Using MACE 0.3.16 with MACE-MPA-0, candidates from 10 crystals that contain gallium are calculated one by one until one has a volume per atom of 14.3 Å³ within 0.5 Å³.

Already known for every candidate is its mean atomic mass, given here.

```
candidate   structure  mean atomic mass (u)
LaGaInCo         Cmmm                 95.60
GaCuSiSnO6         R3                 37.61
GaFe2Si         P-6m2                 52.37
LaGaO3         I4/mcm                 51.33
Al3GaAsP3        Pmm2                 39.81
LiGaAgPt        F-43m                 94.90
Ga8P5N3        I4/mmm                 47.17
GaIn2BiSb2       Imm2                125.31
AlGa4BN6         P3m1                 33.39
GaS            I4/mcm                 50.89
```

Earlier results for crystals that contain gallium show that those with a higher mean atomic mass mostly have a larger volume per atom. This guides the choice.

With LaGaO3 as the starting point, the result is 12.1 Å³. That is too low, so a crystal with a higher mean atomic mass is next: GaFe2Si, whose mean atomic mass is 52.37 u. It gives 14.0 Å³. With a result matching 14.3 Å³, this crystal is the one looked for. It took two runs.